### Target minimum optical phonon frequency across crystals of space group I-4

Among 11 crystals of space group I-4, one with a minimum optical phonon frequency of 233.90 cm⁻¹, within 7.00 cm⁻¹, is sought. Each candidate gets a separate PET-MAD-S 1.6+D3(BJ) calculation in UPET. From earlier calculations, the candidates have the following volumes per atom:

```
candidate,volume per atom (Å³)
Al5AsN4,12.200
GaAsS4,23.403
Mg2SiSnN4,12.072
AlGa4P5,19.997
GaCu2BSe4,18.990
CaIn2Se4,28.594
ZnGePbSe4,29.129
AlGaAg2S4,21.015
ZnSiPbSe4,28.484
AlGaAg2Se4,24.272
TiSnS4,25.655
```

Among crystals of space group I-4, earlier results link a larger volume per atom to a lower minimum optical phonon frequency in most cases. The search uses this.

1. The first run, on AlGaAg2S4, yields 39.21 cm⁻¹.
2. The value falls short of the target, which points to a smaller volume per atom. Mg2SiSnN4, with 12.072 Å³, gives 237.23 cm⁻¹.

That matches the target of 233.90 cm⁻¹, so this is the crystal sought. The search ends after two runs.